Aim: the strain along [11-20] under uniaxial stress that brings the volume per atom of Se (P3_121) to 29.080 Å³, within 0.020 Å³. Method: MACE-MPA-0+D3(BJ) in MACE 0.3.16. The protocol allows runs at 0, +1.5, +3 and +4.5 % and at no other settings.

I begin with a run at +1.5 % and obtain 28.849 Å³. The result so far is too low. Since stretching a crystal usually gives it more volume, I move to +4.5 %, which gives 29.085 Å³.

With this the target is met, and I close the search after two runs. An interpolation between the runs puts exactly 29.080 Å³ at roughly +4.44 %.